We calculate the mean nearest-neighbour distance of 13 crystals of space group P-4m2 one by one with LDA in GPAW 26.7.0 until one reaches 2.437 Å within 0.020 Å.

The mean atomic mass of each candidate is already known and appears in the following table.

```json
[
  {"candidate": "TaSiGe2", "mean atomic mass (u)": 88.6},
  {"candidate": "GaBSb2", "mean atomic mass (u)": 81.0},
  {"candidate": "AlGaAsP", "mean atomic mass (u)": 50.7},
  {"candidate": "CsKMgSe2", "mean atomic mass (u)": 70.9},
  {"candidate": "SiSn2Pb", "mean atomic mass (u)": 118.2},
  {"candidate": "TaAlO4", "mean atomic mass (u)": 45.3},
  {"candidate": "CaZnO2", "mean atomic mass (u)": 34.4},
  {"candidate": "AlBAs2", "mean atomic mass (u)": 46.9},
  {"candidate": "Si5Ge3", "mean atomic mass (u)": 44.8},
  {"candidate": "Al3CuAs2Te2", "mean atomic mass (u)": 68.7},
  {"candidate": "Si7Ge", "mean atomic mass (u)": 33.7},
  {"candidate": "In2SbP", "mean atomic mass (u)": 95.6},
  {"candidate": "In2PN", "mean atomic mass (u)": 68.7}
]
```

Among crystals of space group P-4m2, a higher mean atomic mass mostly goes with a larger mean nearest-neighbour distance, according to earlier results. The search uses this to pick the next candidate. For the first candidate, Si7Ge, the calculation yields 2.348 Å. Since the result is too low, the next candidate has a higher mean atomic mass. We choose Si5Ge3 (44.8 u) and obtain 2.370 Å. A straight line through the last two results puts the target at a mean atomic mass of about 78.6 u. Of the remaining candidates, GaBSb2 comes closest, with 81.0 u, and gives 2.378 Å. We continue with TaSiGe2, whose mean atomic mass is higher at 88.6 u, because the last result is too low. This yields 2.425 Å. The result matches the target within the tolerance, which identifies this crystal as the one sought.